Which of 10 crystals of space group P4/mmm has a Young's modulus of 70.1 GPa, within 7.0 GPa? To answer this, we calculated the Young's modulus of the candidates one at a time, with PET-OMAD-S in UPET.

The table below lists the volume per atom of the candidates, taken from calculations carried out earlier.

| candidate | volume per atom (Å³) |
|---|---|
| Hg2Pd | 21.6 |
| GaAlN2 | 8.9 |
| YPbPS | 23.6 |
| Mg4GePb | 23.9 |
| Al2CuRu | 13.0 |
| Sc2SeS | 18.3 |
| NaLiSc2S4 | 17.7 |
| Cs2GeSnCl6 | 30.9 |
| Y6InPbC2 | 23.0 |
| NaAgCl2 | 20.8 |

Within crystals of space group P4/mmm, earlier results show the volume per atom and the Young's modulus moving in opposite directions for the most part, with a larger volume per atom mostly meaning a lower Young's modulus, and this informed the order of the search.

We began with YPbPS and obtained a Young's modulus of 93.9 GPa.

With the value above the target, we moved to Mg4GePb, whose volume per atom of 23.9 Å³ is larger, and found 72.5 GPa.

With this result the sought crystal had been found, and no further candidates were examined.